To find the share of Si replaced by Au that gives SiC (wurtzite) a lattice parameter c of 5.079 Å within 0.002 Å, I ran a series of MACE-MPA-0 calculations with MACE 0.3.16. Only a fixed set of settings could be run, namely 0, 2.78, 4.17 and 6.25 %.

My first calculation was made at 2.78 % and gave 5.097 Å.

The value was too high. Since one run alone does not indicate the direction, a second run followed at 0 %, giving 5.080 Å.

The result meets the target of 5.079 Å within the tolerance, which ended the search after two runs.